Screening crystals that contain nitrogen for a target band gap

The task is to find, among 15 crystals that contain nitrogen, a crystal whose band gap is 1.4 eV, with a tolerance of 0.1 eV. Each candidate is calculated in turn using PBE+D3 in CP2K. The crystal structures had been relaxed beforehand with another method, r2SCAN.

The mean atomic mass is already known for every candidate and is listed in the table below.

```
candidate	structure	mean atomic mass (u)
Ge3N4	I-43d	39.13
Ge3N4	P31c	39.13
KCu2BN2	I4/mmm	34.17
Zn2GeSnN4	Pc	47.27
Zn2SiSnN4	Pc	41.70
BaN2	C2/c	55.11
Ge3N4	Fd-3m	39.13
LiNO3	R3m	13.79
Zn4SiGeSn2N8	P1	44.48
AlB3P2N2	Cm	18.67
NaNO3	R3m	17.00
Ge3N4	P6_3/m	39.13
KAu2BN2	I4/mmm	78.64
HgNO3	R3m	52.52
SrZn2N2	P-3m1	49.28
```

For crystals that contain nitrogen, previous results indicate that the band gap is mostly smaller where the mean atomic mass is higher. The search makes use of this when choosing the next crystal.

We start with Ge3N4 (P6_3/m). Its band gap is 2.3 eV. Since the value exceeds the target, the next candidate should have a higher mean atomic mass. This is HgNO3, at 52.52 u, which yields 0.0 eV. From the last two results, a straight line suggests a mean atomic mass of about 44.37 u. The remaining candidate closest to this is Zn4SiGeSn2N8 (44.48 u), giving 1.4 eV. Since this agrees with 1.4 eV, the crystal sought has been found, after three runs.